The aim here is to find the biaxial strain in the (001) plane at which the band gap of MgAlGaO4 (Imma) reaches 3.62 eV, within 0.02 eV. Calculations with AM05 in SIESTA 5.4.2 provide the answer. These calculations started from structures already relaxed with PBEsol. Runs are available at -1.5, 0, +1.5 and +3 % and at no other settings.

The search begins at −1.5 %, where the result is 4.08 eV. The search began at the edge of the range, where the result turned out too high. That narrowed the options to settings on one side only, and the following run, with +1.5 %, gives 3.77 eV. A linear estimate from the last two runs points to roughly +3.0 %, so the next run uses the nearest available setting, +3 %, and yields 3.62 eV. This result is close enough to the target of 3.62 eV, and the search stops.